Out of 12 crystals that contain aluminium, which one has a band gap of 0.631 eV (within 0.100 eV)? To find out, we calculated the band gap for the candidates one after the other, using HSE06@PBE in GPAW. We did not relax the structures in this step. They had already been relaxed with PBE.

We already have the mean atomic mass for all candidates. It is given in the following table.

| candidate | structure | mean atomic mass (u) |
|---|---|---|
| AlGa3In2N6 | Pm | 45.82 |
| AlGa2As2P | I-4m2 | 57.87 |
| RbAlGeO4 | P6_3 | 35.58 |
| Al2GaInP4 | P-42m | 45.30 |
| AlGaSbAs | Pmm2 | 73.35 |
| Al5GaSb6 | P3m1 | 77.93 |
| AlIn5P6 | Pm | 65.58 |
| Sr6AlGaN6 | P-6 | 50.46 |
| AlGaIn2S6 | P-6m2 | 51.87 |
| Al3As2N | I-4m2 | 40.80 |
| Al2Ga3InN6 | Pm | 38.50 |
| YAlGaN3 | Cc | 37.94 |

Among crystals that contain aluminium, earlier results show that a smaller band gap is mostly found where the mean atomic mass is higher. This guided our choice.

1. First we calculated AlGa3In2N6: 1.592 eV.
2. The value is above the target, so we picked AlGa2As2P, which has a higher mean atomic mass (57.87 u). Its result is 1.840 eV.
3. Against our rule of thumb, AlGa2As2P ends up further from the target. This shows that the mean atomic mass is not the only thing that counts, so we continued the search. Since the value is too high, the next candidate has a higher mean atomic mass. That is AlGaSbAs, with 73.35 u. Its result is 0.642 eV.

That does it. AlGaSbAs comes out at 0.642 eV, and we reached the target of 0.631 eV in three runs.